## Finding a crystal with a wanted band gap among crystals that contain aluminium

In this example, the question is which of 17 crystals that contain aluminium has a band gap of 4.12 eV, within 0.20 eV. We calculate the band gap for one candidate at a time, using r2SCAN in the unnamed code. From earlier calculations we already know the mean nearest-neighbour distance of each candidate. The table lists them.

| candidate | mean nearest-neighbour distance (Å) |
|---|---|
| TiAl6Ru3 (Amm2) | 2.57 |
| AlIn5As3N3 (P3m1) | 2.30 |
| Ti2AlO5 (Cmcm) | 1.89 |
| AlGaO3 (Cm) | 1.82 |
| AlAg5 (P-62m) | 2.84 |
| AlGa4P4N (R3m) | 2.23 |
| Ba2NbAlO6 (P4/mmm) | 2.13 |
| NbAl2Co (I-4m2) | 2.70 |
| AlGa2InAs4 (Pm) | 2.47 |
| LuAlO3 (R-3c) | 1.94 |
| YAlO3 (cubic perovskite) | 1.99 |
| LiAl3Ag2Te6 (P31m) | 2.76 |
| Al2NiCu (Heusler) | 2.52 |
| LaScAl2O6 (I-42m) | 1.98 |
| AlGa2InSb4 (Pmm2) | 2.69 |
| AlGa3Sb3P (Pmm2) | 2.56 |
| Al2CoRu (Heusler) | 2.52 |

Earlier results for crystals that contain aluminium show that those with a larger mean nearest-neighbour distance mostly have a smaller band gap. We can use this to guide the choice.

1. We begin with Al2CoRu. Its calculated band gap is 0.00 eV.
2. Because the result is too low, we choose AlGaO3, whose mean nearest-neighbour distance of 1.82 Å is smaller. Its result is 3.98 eV.

That value is close enough to the target of 4.12 eV, and this crystal is the one the search was after. It took two runs.